## Selecting from crystals that contain potassium by Young's modulus

This search covers 12 crystals that contain potassium. It seeks a Young's modulus of 167.7 GPa (tolerance 8.0 GPa) and calculates it with PET-OMat-S in UPET for one candidate at a time.

Known volume per atom of the candidates, from earlier calculations, is listed below.

```
candidate                 volume per atom (Å³)
KBiO3 (cubic perovskite)                 15.79
K2IrMoO6 (P4/mmm)                        12.42
KBaTi2O6 (Fm-3m)                         12.83
K3Bi2SbO9 (P4/mmm)                       14.98
K2InCoF6 (Fm-3m)                         16.29
CsKBa4As2Br4 (Imm2)                      41.22
KBa2PCl2 (P-6m2)                         35.61
RbKLa2Te4 (C2/m)                         40.80
KPb2Br5 (I4/mcm)                         33.89
KScTi2O6 (P4/mmm)                        11.57
KTiH3 (cubic perovskite)                 12.88
RbKLa2S4 (C2/m)                          30.33
```

Earlier results for crystals that contain potassium show that those with a larger volume per atom mostly have a lower Young's modulus. This guides the choice here.

For RbKLa2S4, the first candidate, the result is 53.6 GPa. To bring the value up, KBaTi2O6 follows, whose volume per atom of 12.83 Å³ is smaller. Result: 228.6 GPa. A straight line through the last two results puts the target at a volume per atom of about 18.92 Å³. Of those left, K2InCoF6 comes nearest (16.29 Å³) and gives 59.0 GPa. A linear estimate gives a volume per atom of about 14.07 Å³. The closest remaining candidate is K3Bi2SbO9, at 14.98 Å³, with 168.0 GPa. This crystal is the one looked for, found after four runs.